**The minimum direct gap of NaS (P6_3/mmc) and the pressure needed to hit the target**

The question was what pressure brings the minimum direct gap of NaS (P6_3/mmc) to 1.371 eV, give or take 0.007 eV. I searched for the answer with PBE in VASP 6.6.1. The settings available to me are 0, 2, 4 and 6 GPa, and nothing in between.

The first calculation was at 4 GPa. It came out at 1.356 eV. The result fell short of the target. I needed a second point to find the direction, so I tried 0 GPa. That gave 1.251 eV. That moved away from the target. I switched to 6 GPa, on the other side, and got 1.390 eV. I ended without a setting that works. 4 GPa and 6 GPa are adjacent settings whose results bracket 1.371 eV, yet both miss the tolerance. 4 GPa comes closest at 1.356 eV, and interpolating linearly puts the target near 4.9 GPa.